Using r2SCAN in VASP, the surface energy of 11 films with (11-20) faces is calculated one at a time until one comes to 3.682 J/m², within 0.090 J/m². For reference, these are the mean nearest-neighbour distances of the candidates, known from earlier calculations:

```
candidate          crystal structure   film  mean nearest-neighbour distance (Å)
InAlSb2(11-20)                  P3m1  8.9 Å                                 2.70
Ca2TeSe(11-20)                   R3m  4.7 Å                                 2.80
WMoC2(11-20)                   P-6m2  7.2 Å                                 2.12
Si2Ge2SnC(11-20)                P3m1  7.6 Å                                 2.16
WSiC2(11-20)                     R3m  4.6 Å                                 1.87
HgSe(11-20)                 wurtzite  6.6 Å                                 2.62
Zn5Te4Se(11-20)                  R3m  8.5 Å                                 2.54
Cd2HgTe2Se(11-20)               P3m1  4.5 Å                                 2.68
CdSe(11-20)                 wurtzite  4.3 Å                                 2.58
PtRu(11-20)                  WC type  8.2 Å                                 2.58
LaLuO3(11-20)                   P3m1  7.5 Å                                 2.19
```

The choice was guided by earlier results for films with (11-20) faces, where those with a larger mean nearest-neighbour distance mostly had a lower surface energy.

Starting with HgSe(11-20), the result was 0.169 J/m².

Since the result is below the target, I moved to a smaller mean nearest-neighbour distance and took WMoC2(11-20) (2.12 Å), which gave 3.741 J/m².

That matches the target of 3.682 J/m² within the tolerance, so this is the crystal I was looking for. It took two runs to find it.